Which of 9 crystals that contain niobium has a formation energy of -2.32 eV/atom, within 0.09 eV/atom? The search answers this by calculating one candidate at a time with PBEsol in VASP 6.6.1.

The candidates and their known mean atomic mass are listed below.

| candidate | mean atomic mass (u) |
|---|---|
| Hf2Nb2Si3Ge (Pm) | 87.5 |
| TiNbMo2 (Imm2) | 83.2 |
| Nb3W (R-3m) | 115.6 |
| Rb3NbO8 (I-42m) | 39.8 |
| TaNb2Co8Mo (R3m) | 77.8 |
| K3TaNbSbO9 (Amm2) | 43.8 |
| YNbSe4 (P-4m2) | 82.9 |
| KScNb2O6 (Amm2) | 36.6 |
| Ta2Nb2PN3 (C2) | 77.6 |

Within crystals that contain niobium, the formation energy is mostly higher where the mean atomic mass is higher. This rule from earlier results directs the search. The first run is for KScNb2O6. It gives -2.67 eV/atom. This is below the target. The next crystal is K3TaNbSbO9, whose mean atomic mass of 43.8 u is higher. It gives -2.36 eV/atom. This is within the tolerance. This crystal is the one sought.